# Adjusting biaxial strain in the (0001) plane to reach a chosen minimum direct gap in ZnTe (wurtzite)

Question: at which biaxial strain in the (0001) plane does the minimum direct gap of ZnTe (wurtzite) reach 1.274 eV, within 0.010 eV? Calculations with PBE+D3(BJ) in Quantum ESPRESSO 7.5 are used to find out. The available settings are -1.5, 0, +1.5 and +3 %, and no others can be run.

First run at 0 %: 1.335 eV.
Too high so far, and one run does not show which way to go. A second run at +1.5 % gives 1.276 eV.
This meets the target of 1.274 eV. Search ends.